Search among crystals of two elements for a given longitudinal speed of sound

Search among 14 crystals of two elements for a longitudinal speed of sound of 6.4 km/s, tolerance 0.2 km/s. Each candidate run separately with LAK in VASP 6.6.1.

Earlier calculations give the volume per atom of each candidate. They are listed below.

| candidate | volume per atom (Å³) |
|---|---|
| BN (zinc blende) | 6.0 |
| GaP (zinc blende) | 21.0 |
| AlSb (zinc blende) | 30.8 |
| SnC7 (P-43m) | 8.3 |
| LaP (rock salt) | 28.8 |
| InAs (zinc blende) | 30.0 |
| ZrO2 (fluorite) | 11.3 |
| Mg3Sb2 (P-3m1) | 26.9 |
| SnC (zinc blende) | 16.6 |
| FeSi (CsCl type) | 10.3 |
| GeTe (rock salt) | 28.5 |
| FeSi (P2_13) | 10.9 |
| GeTe (NiAs type) | 29.1 |
| TiN (rock salt) | 9.8 |

For crystals of two elements, a larger volume per atom mostly goes with a lower longitudinal speed of sound. That is from earlier results. We use it to pick the next candidate.

Run 1 is SnC7. Its longitudinal speed of sound comes out at 10.2 km/s. Too high. Next comes SnC, whose volume per atom is larger at 16.6 Å³. Its result is 6.3 km/s. The crystal we looked for is found. The search ends.